# The density of states near the Fermi level of crystals with the cubic perovskite structure and the choice of one crystal to match a target

We searched among 10 crystals with the cubic perovskite structure for one with a density of states near the Fermi level of 0.728 states/eV per atom, within 0.020 states/eV per atom, calculating the density of states near the Fermi level of one candidate at a time with PBE in SIESTA. We took the crystal structures as previously relaxed with PBEsol. The table below listed the candidates with their mean atomic mass, which was known before the search began.

```
candidate  mean atomic mass (u)
LaTiO3                     47.0
LaFeO3                     48.6
SrNbO3                     45.7
AlInO3                     38.0
LaFeS3                     58.2
SrFeO3                     38.3
YMnS3                      48.0
YFeS3                      48.2
ScFeS3                     39.4
BiFeO3                     62.6
```

For crystals with the cubic perovskite structure, earlier results indicated that a higher mean atomic mass mostly went with a higher density of states near the Fermi level. We used this to choose among the candidates. The first candidate was LaTiO3, whose density of states near the Fermi level came out as 0.398 states/eV per atom. The last value fell short of the target, so LaFeS3, with its higher mean atomic mass of 58.2 u, was calculated next, giving 0.733 states/eV per atom. The value was close enough to 0.728 states/eV per atom, and the search stopped with this crystal.